**Finding the biaxial strain in the (001) plane that gives Si5GeSnC5 (Cm) a set mean nearest-neighbour distance**

For Si5GeSnC5 (Cm), we search for the biaxial strain in the (001) plane that brings the mean nearest-neighbour distance to 1.862 Å. A result within 0.001 Å counts as a match. The method is PBEsol, and the program is the unnamed code. The runs are limited to -2, -1, 0, +1 and +2 %.

The first result, at 0 %, is 1.857 Å. It is known that stretching a crystal usually moves its atoms apart. The current value is too low, so the next setting was +2 %. This run gave 1.868 Å. We draw a straight line through the last two results. It meets the target at about +0.9 %. So we run at +1 %, the closest available setting, and get 1.862 Å. That is close enough to the target of 1.862 Å. The search stops here.